Here the goal is a minimum direct gap of 0.96 eV, to within 0.20 eV, among 10 crystals of three elements. I did the calculations one by one with HSE06 in VASP. All geometries had been relaxed with r2SCAN before I ran these calculations.

I started from the mean atomic mass, which is known for all candidates:

```
candidate     structure  mean atomic mass (u)
KMgSb            P4/nmm                    62
ZrHf3Se8           P2/m                   105
ScTaO4             P2_1                    48
LiInO2         I4_1/amd                    38
GaIn5N6            P3m1                    61
ZnGeAs2           I-42d                    72
Pb4TeSe3           Cmmm                   149
ScNiAs     half-Heusler                    60
ZrTi3O8              Pm                    30
Hf3TiO8           P-4m2                    59
```

I chose the next candidate using a trend from earlier results: for crystals of three elements, a higher mean atomic mass mostly means a smaller minimum direct gap.

1. First I calculated LiInO2 and got 4.07 eV.
2. Since the value is too high, the next choice is ZrHf3Se8, whose mean atomic mass is higher at 105 u. The result is 0.68 eV.
3. To bring the value up, ZnGeAs2 is chosen for its lower mean atomic mass (72 u). Result: 1.05 eV.

This crystal is the one I was searching for.